## Adjustment of pressure to reach the required lattice parameter c of Si3N4 (P6_3/m)

The objective was a lattice parameter c of 2.911 Å (tolerance 0.001 Å) for Si3N4 (P6_3/m), adjusted through the pressure. Runs were done in VASP with PBEsol. The available runs covered 0, 2.5, 5 and 7.5 GPa, and nothing in between or beyond.

The first run, at 7.5 GPa, gave 2.885 Å. It was known that pressure usually shortens the lattice parameters. As the current value was too low, the search moved to 2.5 GPa, which gave 2.902 Å. A straight-line estimate through the last two results gave roughly -0.1 GPa. Rounded to the nearest available setting, 0 GPa, this yielded 2.911 Å. At 0 GPa, the value of 2.911 Å was within tolerance, and the search ended after three runs.

The runs described above are listed below in the order in which they were carried out.

```
pressure (GPa)  c (Å)
7.5             2.885
2.5             2.902
0               2.911
```